# Screening crystals of the CsCl type that contain zinc for a target bulk modulus

Calculations with PET-MAD-S 1.6 in UPET 0.3.1 were run on one candidate at a time to find which of 8 crystals of the CsCl type that contain zinc had a bulk modulus of 111.79 GPa, within 3.00 GPa. The following values of mean nearest-neighbour distance, one per candidate, came from earlier calculations.

<table>
<tr><th>candidate</th><th>mean nearest-neighbour distance (Å)</th></tr>
<tr><td>ZnAu</td><td>2.726</td></tr>
<tr><td>ZnPd</td><td>2.626</td></tr>
<tr><td>YZn</td><td>3.090</td></tr>
<tr><td>ZnAg</td><td>2.724</td></tr>
<tr><td>TiZn</td><td>2.710</td></tr>
<tr><td>LaZn</td><td>3.242</td></tr>
<tr><td>ZnNi</td><td>2.465</td></tr>
<tr><td>ZnCu</td><td>2.527</td></tr>
</table>

The choice was guided by earlier results for crystals of the CsCl type that contain zinc: in most of them, a larger mean nearest-neighbour distance came with a lower bulk modulus.

The search began with YZn, whose bulk modulus came out as 63.69 GPa. Being too low, the value called for a crystal with a smaller mean nearest-neighbour distance. ZnAu, at 2.726 Å, was chosen and gave 100.46 GPa. The last two results, joined by a straight line, suggested a mean nearest-neighbour distance of about 2.614 Å. The next run was therefore for ZnPd, at 2.626 Å, and gave 132.60 GPa. A straight line through the last two results put the target at a mean nearest-neighbour distance of about 2.691 Å. Of the remaining candidates, TiZn came nearest, with 2.710 Å, and it gave 113.63 GPa. This crystal was within the tolerance of the target, and the search ended after four runs.